**Shear strain between [001] and [110] required for a given mean nearest-neighbour distance of SrMoO4 (I4_1/a)**

This memo describes a search for the shear strain between [001] and [110] at which SrMoO4 (I4_1/a) has a mean nearest-neighbour distance of 1.924 Å, with a tolerance of 0.001 Å. The calculations use PBE in SIESTA 5.4.2. Calculations are available only at the following settings: 0, +1.5, +3 and +4.5 %.

An initial run is made at +1.5 % and gives 1.927 Å. This is above the target. As a single run does not show in which direction to move, a second run is made at +4.5 %. It gives 1.921 Å.

A linear estimate from the last two runs places the target near +3.0 %. The run is therefore made at +3 %, the closest available setting, and gives 1.924 Å. The result agrees with the target of 1.924 Å within the tolerance, so no further runs are needed.